The aim was a volume per atom of 25.37 Å³ for InCuSe2 (I-42d), within 0.01 Å³, by adjusting the strain along [001] under uniaxial stress. All runs were PBE calculations in the unnamed code. The set-up only allows runs at -3, -2, -1 and 0 %, so I can't check any intermediate values.

I started at -3 %, which gave 25.25 Å³. So far the value had come out too low. As stretching a crystal usually gives it more volume, the sensible next step was -1 %, and that run gave 25.37 Å³. That falls within the tolerance, so no further runs were needed.